Share of Te replaced by Se required for a given mean nearest-neighbour distance in GeTe (R3m)

Task: find the share of Te replaced by Se at which GeTe (R3m) has a mean nearest-neighbour distance of 2.673 Å (tolerance 0.003 Å). Calculations are run with PBEsol in the unnamed plane-wave code. Runs are possible only at the following settings: 0, 25, 50, 75 and 100 %.

At 50 %, 2.681 Å is obtained.

This is too high. The direction is not known from one run, so a second run is made at 25 %. It gives 2.729 Å.

Wrong direction. A run on the other side, at 75 %, gives 2.674 Å.

This meets the target of 2.673 Å within the tolerance. No further runs were made.